### The biaxial strain in the (001) plane at which In3BiAsP (Pm) reaches a target density

For In3BiAsP (Pm), we search for the biaxial strain in the (001) plane at which the density equals 5.657 g/cm³ within 0.009 g/cm³. All runs use SevenNet-0 in SevenNet 0.13.0. The set of possible settings consists of -1.6, -0.8, 0, +0.8 and +1.6 % and nothing in between.

The search begins at 0 %, which gives 5.744 g/cm³. The current result is too high. We use the fact that stretching a crystal usually lowers its density and choose +0.8 % as the next setting. This run gives 5.698 g/cm³.

The last two runs, joined by a straight line, reach the target near +1.51 %. The run at +1.6 %, the nearest setting, returns 5.653 g/cm³. That is close enough to the target 5.657 g/cm³, and the search ends. It takes three runs in total.